The question is which of 10 crystals that contain titanium has a longitudinal speed of sound of 6.5 km/s, within 0.1 km/s. It is answered by calculating the longitudinal speed of sound of the candidates one by one, with PET-OMat-S in UPET 0.3.1.

Earlier calculations have provided the mean nearest-neighbour distance of all candidates. They are collected in the following table.

| candidate | structure | mean nearest-neighbour distance (Å) |
|---|---|---|
| Ti2AlW | P4/mmm | 2.747 |
| TiNiRuSi2 | I-4m2 | 2.417 |
| ZrTiPb2O6 | P4/mmm | 2.175 |
| TiMo3 | Fm-3m | 2.732 |
| TiCoP | half-Heusler | 2.358 |
| TiTa4N5 | P-6m2 | 2.213 |
| HfTiCuBi3 | Pmm2 | 2.934 |
| TiNb3Co8 | P-4m2 | 2.492 |
| HfTi3C4 | C2/m | 2.174 |
| HfTiC2 | C2/m | 2.218 |

In earlier results for crystals that contain titanium, crystals with a larger mean nearest-neighbour distance mostly showed a lower longitudinal speed of sound. Candidates are therefore picked with this trend in mind.

1. To begin with, the longitudinal speed of sound of HfTi3C4 is calculated. It is 8.0 km/s.
2. This result is too high, so a crystal with a larger mean nearest-neighbour distance is chosen next: TiNb3Co8, whose mean nearest-neighbour distance is 2.492 Å. It gives 6.3 km/s.
3. From the last two results, a straight line suggests a mean nearest-neighbour distance of about 2.455 Å. The candidate closest to this is TiNiRuSi2, with 2.417 Å, and a value of 6.4 km/s is found.

This result lies within the tolerance, and the search among the crystals is stopped here after three runs.